# Selecting from crystals that contain nitrogen on the basis of band gap

Among 10 crystals that contain nitrogen, we seek one with a band gap of 0.52 eV to within 0.09 eV, calculating the band gap with r2SCAN in the unnamed code for one candidate at a time. All structures had been optimised with PBE before the present calculations. The table below lists the previously known mean atomic mass of each candidate.

```
candidate	structure	mean atomic mass (u)
Sc7AlN8	C2/m	28.36
YAlIn2N4	I4/mmm	50.19
ZrSi5N8	I-4	24.55
YScGa2N4	Cm	41.17
Ti5SnN6	C2/m	36.84
Zr2Pb2Br3N3	Pmm2	87.86
CrW2N3	Cm	76.95
GaInAsN	R3m	68.37
ScGa5N6	P3m1	39.80
ZrHfCN	P3m1	73.93
```

In the case of crystals that contain nitrogen, earlier work shows that a higher mean atomic mass is largely associated with a smaller band gap, and the search is steered accordingly. The first candidate, YScGa2N4, gives a band gap of 1.71 eV. As this exceeds the target, a crystal with a higher mean atomic mass is chosen next: GaInAsN, with 68.37 u, which gives 0.00 eV. With the value too low, a lower mean atomic mass is sought, and YAlIn2N4 (50.19 u) is selected. It returns 0.53 eV. This crystal therefore meets the criterion of 0.52 eV, and the search concludes after three runs.